Our question is this: which strain along [100] under uniaxial stress brings the mean nearest-neighbour distance of Al2GaAs3 (Imm2) to 2.4618 Å, to within 0.0010 Å? To find out, we run calculations with PBEsol in GPAW. Only the settings -3.6, -2.4, -1.2 and 0 % can be used for the runs, so we have to pick from this list.

The first run, at -2.4 %, gives 2.4452 Å. Our result is too low, so we need to move the setting. We know that stretching a crystal usually moves its atoms apart. That points us to -1.2 %, which gives 2.4536 Å.

A straight line through the last two runs reaches the target at about 0.0 %. The nearest setting available is 0 %, and it gives 2.4611 Å. We have hit the target of 2.4618 Å closely enough, so no more runs are needed. In total the search took three runs.